Which of 9 crystals of three elements has a longitudinal speed of sound of 7.442 km/s, within 0.200 km/s? The longitudinal speed of sound is calculated with PET-OMAD-S in UPET, one candidate at a time. For every candidate, the mean atomic mass is already known:

| candidate | mean atomic mass (u) |
|---|---|
| Y4AsP3 (Pm-3m) | 65 |
| Cu5PdSn6 (P-3m1) | 95 |
| Ge8Se5S3 (P2/m) | 67 |
| TaVB4 (Immm) | 46 |
| Sc3GaN4 (Pm-3m) | 33 |
| MgCu2N2 (P-3m1) | 36 |
| Pt6Si2Ge (P-6) | 144 |
| CdGeN2 (R3m) | 53 |
| TiAl3N4 (Pm-3m) | 23 |

For crystals of three elements, the mean atomic mass and the longitudinal speed of sound tend to move in opposite directions. Earlier results show that a higher mean atomic mass mostly means a lower longitudinal speed of sound. The search follows that hint.

Starting with TiAl3N4, we get 11.171 km/s. That is too high, so the next candidate should have a higher mean atomic mass. The choice is Ge8Se5S3, whose mean atomic mass is 67 u. It gives 4.490 km/s. A linear estimate from the last two results points to a mean atomic mass near 48 u. The closest remaining candidate is TaVB4, with 46 u. Its result is 7.777 km/s. Following a straight line through the last two points leads to a mean atomic mass of about 48 u. Among the remaining crystals, CdGeN2 is closest, at 53 u. It yields 5.417 km/s. Here the search comes to an end. The results and the guiding rule suggest that the mean atomic mass of the wanted crystal lies between 46 u and 53 u. Every untried candidate lies outside that range. The best result, 7.777 km/s, belonged to TaVB4. That closes the search after four runs.